Take 15 crystals that contain aluminium. We look for a lattice thermal conductivity at 300 K of 198 W/(m K), with a tolerance of 3 W/(m K). We calculate one crystal after another with PET-MAD-S 1.6 in UPET 0.3.1.

We start from what earlier calculations give us. That is the transverse speed of sound of every candidate, listed below.

```
candidate          transverse speed of sound (km/s)
Al2GaP3 (Imm2)                                 4.05
AlB2N3 (I-4m2)                                 8.17
ScAlAs2 (P3m1)                                 1.84
Al4AsP3 (R3m)                                  4.09
Al2Ga2InN5 (Imm2)                              4.37
YAl2N3 (P-3m1)                                 5.23
Al7Sb2As4P (R3m)                               3.11
Al3GaInN5 (R3m)                                4.60
GaAlAs2 (P3m1)                                 2.99
AlIn5As2P4 (P3m1)                              2.50
MgAl2Se4 (spinel)                              2.74
AlGa2InSb4 (P3m1)                              2.24
Al4GaSb5 (I-4)                                 2.44
Al2GaAs2P (I-4m2)                              3.32
Al3GaInAs5 (R3m)                               2.86
```

Earlier results for crystals that contain aluminium show a trend. Those with a higher transverse speed of sound mostly have a higher lattice thermal conductivity at 300 K. We use this to guide the choice.

Take Al2GaP3 first. It gives 42 W/(m K). Below target. We go to YAl2N3, with its higher transverse speed of sound of 5.23 km/s, and get 8 W/(m K). The rule of thumb fails for YAl2N3. Its result is further from the target. The transverse speed of sound is only part of the picture. We fell short. So we pick AlB2N3, which has a higher transverse speed of sound of 8.17 km/s. The result is 200 W/(m K). That is close enough to the target. This crystal is the one, and it took three runs to find.